Among 13 crystals of three elements, a crystal with a maximum atomic spin moment of 2.97 μB, within 0.20 μB, is sought. Candidates are calculated one after another with PBE, using CP2K 2026.2.

The table below lists the volume per atom of each candidate, as obtained in earlier calculations.

```json
[
  {"candidate": "MnPtSb", "structure": "half-Heusler", "volume per atom (Å³)": 20.612},
  {"candidate": "Ti3Al3Ru2", "structure": "Pmm2", "volume per atom (Å³)": 15.132},
  {"candidate": "MnAuSi", "structure": "half-Heusler", "volume per atom (Å³)": 18.089},
  {"candidate": "VIr3O8", "structure": "C2/m", "volume per atom (Å³)": 10.646},
  {"candidate": "TiAl3O6", "structure": "R3", "volume per atom (Å³)": 9.298},
  {"candidate": "HfVS4", "structure": "R-3m", "volume per atom (Å³)": 18.411},
  {"candidate": "MnPtP", "structure": "half-Heusler", "volume per atom (Å³)": 16.848},
  {"candidate": "CrMoO6", "structure": "P4/mmm", "volume per atom (Å³)": 13.092},
  {"candidate": "RbVF3", "structure": "cubic perovskite", "volume per atom (Å³)": 15.232},
  {"candidate": "MgMnSe2", "structure": "P-4m2", "volume per atom (Å³)": 26.454},
  {"candidate": "CsMnI3", "structure": "P6_3/mmc", "volume per atom (Å³)": 43.211},
  {"candidate": "AlCoCu2", "structure": "P4mm", "volume per atom (Å³)": 12.050},
  {"candidate": "CoP2O6", "structure": "P4_2/mnm", "volume per atom (Å³)": 8.493}
]
```

The choice of the next candidate is guided by earlier results for crystals of three elements, in which a larger volume per atom is mostly accompanied by a larger maximum atomic spin moment.

The first candidate is MnPtSb, with a calculated maximum atomic spin moment of 4.46 μB. Because the result lies above the target, the choice falls on a crystal with a smaller volume per atom, namely CrMoO6 (13.092 Å³). The calculated value is 0.60 μB. A linear estimate through the last two points indicates a volume per atom of about 17.709 Å³ for the target. The remaining candidate nearest to this is MnAuSi, at 18.089 Å³, which gives 4.21 μB. The straight line defined by the two most recent results reaches the target at a volume per atom near 16.373 Å³. Accordingly, MnPtP is calculated next, its volume per atom of 16.848 Å³ being the closest among those left. The result is 4.16 μB. This is above the target, so a crystal with a smaller volume per atom is taken next. The choice is Ti3Al3Ru2, whose volume per atom is 15.132 Å³, and it gives 0.41 μB. The result lies below the target. Moving to a larger volume per atom, the next candidate is RbVF3 (15.232 Å³), which gives 3.04 μB. This satisfies the tolerance, so the crystal is the one sought. The search required six runs in total.